For CaMgC2O6 (R-3), at which biaxial strain in the (0001) plane does the volume per atom come to 10.278 Å³ within 0.020 Å³? This is settled by r2SCAN+rVV10 calculations in VASP 6.6.1. The set-up allows -3.6, -2.4, -1.2 and 0 % only, so any answer has to come from one of these.

We begin at 0 %, which gives 10.496 Å³. −1.2 % was chosen next because stretching a crystal usually gives it more volume and the last value was too high. It comes out at 10.391 Å³.

A straight line through the last two runs reaches the target at about −2.5 %. The nearest setting available is −2.4 %, which gives 10.285 Å³. This meets the target of 10.278 Å³ to within the tolerance, and the search ends.